Choosing the strain along [010] under uniaxial stress that gives RbC8 (Fddd) a target mean nearest-neighbour distance

The strain along [010] under uniaxial stress is varied until the mean nearest-neighbour distance of RbC8 (Fddd) lies within 0.0010 Å of 1.6171 Å. The mean nearest-neighbour distance is obtained with PBE in VASP 6.6.1. Only the settings -2.25, -1.5, -0.75 and 0 % are available for calculation.

Starting at 0 %, the result is 1.6322 Å.

The last result was too high. The relevant physical fact is that stretching a crystal usually moves its atoms apart. Accordingly, -1.5 % was chosen next. This run gave 1.6167 Å.

This is within the tolerance. The search is complete.

Interpolation between the runs puts exactly 1.6171 Å at about -1.461 %.